**Finding the biaxial strain in the (001) plane that gives MoSi2 (I4/mmm) the density we want**

I searched for the biaxial strain in the (001) plane at which the density of MoSi2 (I4/mmm) is 6.37 g/cm³, give or take 0.02 g/cm³, using PBE in SIESTA. For the setting itself, the options are limited to -2.4, -1.2, 0, +1.2 and +2.4 %.

The run at 0 % came first, with 6.18 g/cm³.

With the current value too low, and given that stretching a crystal usually lowers its density, the sensible next step was -2.4 %. It produced 6.42 g/cm³.

The target lies between the results at -2.4 % and 0 %, so I tried -1.2 %, which lies between them. It gave 6.30 g/cm³.

Neither of the adjacent settings -2.4 % and -1.2 % gets within the tolerance, although 6.37 g/cm³ lies between what they give. The best of them is -2.4 %, with 6.42 g/cm³. By linear interpolation the target would be reached at about -1.9 %, which is not one of the available settings.